# Using the pressure to reach a given volume per atom for Sr2ZrNbO6 (P4/mmm)

The task is to find the pressure at which Sr2ZrNbO6 (P4/mmm) has a volume per atom of 13.365 Å³, within 0.040 Å³. The calculations are carried out with PBEsol in SIESTA. Calculations are possible at 0, 3, 6 and 12 GPa, but not at any setting in between.

A first run at 0 GPa yields 13.578 Å³.

The current value is too high, and pressure lowers the volume per atom. This points towards 6 GPa, where the result is 13.152 Å³.

From a straight line through the two most recent points, the target lies near 3.0 GPa. At 3 GPa, the nearest available setting, the result is 13.358 Å³.

That is within the tolerance, so 3 GPa is the answer, with a value of 13.358 Å³.